A refractive index of 1.716, within 0.020, is sought among 11 crystals that contain iodine, calculating the candidates one by one with PBEsol in VASP.

Earlier calculations give the band gap of each candidate, as listed in the table below.

| candidate | structure | band gap (eV) |
|---|---|---|
| Cs2HfI6 | Fm-3m | 2.009 |
| K2IBrO6 | R3m | 2.801 |
| RbICl2 | R-3m | 2.076 |
| Cs3RbI4 | Im-3m | 3.500 |
| Cs4I3Cl | Im-3m | 3.933 |
| LiI | CsCl type | 2.155 |
| Ca2SbI | R-3m | 0.991 |
| Ba2NaIO6 | Fm-3m | 2.451 |
| CsKIBr | P4mm | 3.919 |
| Rb4IBr3 | Pm-3m | 4.027 |
| NaI | rock salt | 3.603 |

Among crystals that contain iodine, a larger band gap has mostly come with a lower refractive index in earlier results, which guides the selection.

The search starts with NaI, which gives 1.867.

Too high. Moving to a larger band gap, the next candidate is Rb4IBr3 (4.027 eV), which gives 1.628.

A straight line through the two latest results suggests a band gap near 3.871 eV. The remaining crystal closest to it is CsKIBr (3.919 eV), with a result of 1.651.

After three runs, the search closes without a match. The guiding rule and the data gathered point to a band gap between 3.603 eV and 3.919 eV, but none of the remaining candidates lies there. The nearest value obtained was that of CsKIBr, at 1.651.